The mean nearest-neighbour distance of Si3C5 (P-43m) as a function of biaxial strain in the (001) plane

The aim was to find the biaxial strain in the (001) plane at which Si3C5 (P-43m) has a mean nearest-neighbour distance of 1.695 Å, to within 0.001 Å, using Tersoff calculations in LAMMPS. The available runs are restricted to -2.25, -1.5, -0.75 and 0 %, and intermediate settings were not computed.

A first calculation at 0 % yields 1.702 Å. It is known that stretching a crystal usually moves its atoms apart. As the value so far is too high, the search turned to -1.5 %, where the result was 1.690 Å.

A linear estimate from the last two runs points to about -0.87 %. We used -0.75 %, as near to this as possible, and found 1.697 Å. Between the neighbouring settings -1.5 % and -0.75 % the result crosses the target of 1.695 Å, but neither lies within the tolerance, so no available setting fits. Of the two, -0.75 % comes closest with 1.697 Å, and a linear estimate puts the target at about -0.96 %.